### Which share of K replaced by Li gives KI (rock salt) the wanted volume per atom

The goal is to find the share of K replaced by Li at which the volume per atom of KI (rock salt) comes to 43.566 Å³, give or take 0.900 Å³. The tool for this is PET-OMAD-S, run in UPET 0.3.1. The calculations could be run only at 0, 25, 50, 75 and 100 %.

The first run, at 75 %, gives 31.319 Å³.

The value is too low. One run cannot tell us the direction, so we try 50 % next. The result is 35.778 Å³.

The last two runs define a straight line. It hits the target at roughly 6 %. At 0 %, the nearest setting, the value is 42.992 Å³.

It lies within the tolerance of the target. No further run is needed.